In this example we ask at which share of Sb replaced by Sn the lattice parameter a of Ga3InSb4 (Amm2) reaches 4.2460 Å, within 0.0070 Å. We answer the question with calculations using PET-OMAD-S in UPET 0.3.1. It should be kept in mind that runs are possible at 0, 6.25, 12.5 and 25 % and at no other settings.

Our starting point is 12.5 %, which gives 4.3441 Å. So far the result is too high. To find out which direction lowers it, we try 25 % and obtain 4.2425 Å. Since this value is close enough to the target of 4.2460 Å, the search is complete. It took two runs.